**Adjustment of biaxial strain in the (0001) plane toward a set mean nearest-neighbour distance for SiGe7 (P3m1)**

This search sought the biaxial strain in the (0001) plane giving SiGe7 (P3m1) a mean nearest-neighbour distance of 2.447 Å, within 0.001 Å. All runs used PET-MAD-S 1.6 with UPET. Runs were possible only at 0, +1, +2 and +3 %.

A first calculation at 0 % returned 2.436 Å. It is known that stretching a crystal usually moves its atoms apart. Because the current value was too low, +1 % was chosen next. It gave 2.447 Å. The result fell inside the tolerance, so no further runs were made. The search took two runs.